Calculations with LDA in GPAW 26.7.0 are used to locate the biaxial strain in the (001) plane at which AlAs (zinc blende) has a density of 3.84 g/cm³, within 0.01 g/cm³. Calculations are available only at -1.5, -0.75, 0, +0.75 and +1.5 %.

The initial run is made at 0 % and gives 3.78 g/cm³. So far the value is too low. It is known that stretching a crystal usually lowers its density. The next run accordingly used -0.75 % and obtained 3.81 g/cm³. From a linear estimate through the last two points, the target lies at about -1.50 %. The next run therefore uses -1.5 % and gives 3.84 g/cm³. This lies within the tolerance, and the search ends after three runs.